## A search of gallium-doped crystals by maximum gap near the Fermi level

This section searches 11 gallium-doped crystals for one with a maximum gap near the Fermi level of 0.694 eV. A deviation of 0.100 eV is allowed. Each candidate is calculated separately with r2SCAN in VASP.

The table below lists the change in volume per atom of each candidate. These values come from earlier calculations.

\begin{tabular}{lrrr}
\hline
candidate & crystal structure & defect & change in volume (\%) \\
\hline
TiSi2GeO8 & Pm & Ga-doped, cell of 48 atoms & 0.6 \\
SiGe3O8 & R-3 & Ga-doped, cell of 24 atoms & 1.1 \\
AlBiO3 & R3c & Ga-doped, cell of 40 atoms & 1.2 \\
SiO2 & P3\_121 & Ga-doped, cell of 27 atoms & 3.4 \\
Sc2AlInN4 & Pmm2 & Ga-doped, cell of 32 atoms & 0.6 \\
In2S3 & R-3c & Ga-doped, cell of 30 atoms & -1.6 \\
SiGe & zinc blende & Ga-doped, cell of 32 atoms & 0.4 \\
Cu2HgSiTe4 & I-42m & Ga-doped, cell of 32 atoms & 0.4 \\
ZnTe & zinc blende & Ga-doped, cell of 32 atoms & 1.2 \\
B2PN & R3m & Ga-doped, cell of 52 atoms & 2.9 \\
Si7Sn & P-43m & Ga-doped, cell of 32 atoms & 0.4 \\
\hline
\end{tabular}

The choice of candidate follows earlier results. For gallium-doped crystals, the change in volume per atom and the maximum gap near the Fermi level mostly rise together. The search begins with Ga-doped Sc2AlInN4. Its maximum gap near the Fermi level is 1.703 eV. This is too high. The next choice is Ga-doped SiGe, which has a smaller change in volume per atom of 0.4 %. Its result is 0.758 eV. This crystal meets the target. No further candidates need to be checked.